This section shows how the pressure needed for a lattice parameter b of 4.0860 Å in NiCu3 (Cmmm) can be found by calculation. We accept a deviation of 0.0020 Å and use r2SCAN in GPAW. In the present case, a calculation can be run at 0, 1.5, 3, 4.5 and 6 GPa only.

To begin with, we try 0 GPa, and the result is 4.1109 Å. The current value is too high. From physics we expect the following: pressure usually shortens the lattice parameters. Following this, we continue with 3 GPa and obtain 4.0853 Å. The result meets the target of 4.0860 Å within the tolerance, and no further runs are needed.